The question for SiPbP2 (P3m1) is at which biaxial strain in the (0001) plane its volume per atom reaches 26.1 Å³, within 0.1 Å³. We answer it with PBE+D3(BJ) calculations in Quantum ESPRESSO. The settings available for runs are -1.6, -0.8, 0, +0.8 and +1.6 %, and only those.

At 0 %, the first result is 25.4 Å³. So far the result is too low. We know that stretching a crystal usually gives it more volume, so that points to +1.6 % as the next setting. It gives 26.1 Å³. Good enough: it is inside the tolerance band around 26.1 Å³, so no further runs are needed.